Target: a maximum gap near the Fermi level of 4.26 eV, within 0.10 eV, for one of 12 chlorine-doped crystals. Calculations are done one at a time with r2SCAN in the unnamed code.

Listed here: change in volume per atom for every candidate, taken from earlier calculations.

```
candidate    crystal structure                      defect  change in volume (%)
Mg2Pb4Se3S3                 Cm  Cl-doped, cell of 24 atoms                  0.72
RuS2                      Pa-3  Cl-doped, cell of 48 atoms                  0.40
AgBr                  wurtzite  Cl-doped, cell of 48 atoms                 -0.55
YScSiO5                     C2  Cl-doped, cell of 32 atoms                  2.55
HfCu2Se3                  C2/m  Cl-doped, cell of 24 atoms                  0.30
Al4SnO8                   C2/m  Cl-doped, cell of 39 atoms                  4.12
Zr3GeO8                   Cmmm  Cl-doped, cell of 24 atoms                  4.99
SiGeO4                    Cmmm  Cl-doped, cell of 24 atoms                  9.22
ZrO2                  I4_1/amd  Cl-doped, cell of 30 atoms                  2.69
TaNO                    P2_1/c  Cl-doped, cell of 24 atoms                  4.08
SrGa2Te2Se2               Cccm  Cl-doped, cell of 28 atoms                 -0.46
Al2O3                     R-3c  Cl-doped, cell of 40 atoms                  5.74
```

For chlorine-doped crystals, earlier results link a larger change in volume per atom with a larger maximum gap near the Fermi level in most cases. Candidates are picked with this in mind.

First candidate: Cl-doped Al2O3, with a maximum gap near the Fermi level of 6.42 eV. To bring the value down, Cl-doped ZrO2 is chosen (change in volume per atom 2.69 %, smaller). Result: 4.32 eV. Match found. The search ends with this crystal.